Finding the number of layers that gives AuBr (P4_2/ncm) a target band gap

We look for the number of layers at which AuBr (P4_2/ncm) has a band gap of 1.451 eV, within 0.010 eV, using rev-vdW-DF2 calculations in VASP 6.6.1. Calculations are available only at the following settings: 1, 2, 3 and 4 layers.

We start at 2 layers and obtain 1.532 eV.

This is too high, and one run does not show which way to go. A second run at 3 layers gives 1.458 eV.

This lies within the tolerance of the target, so the search ends after two runs.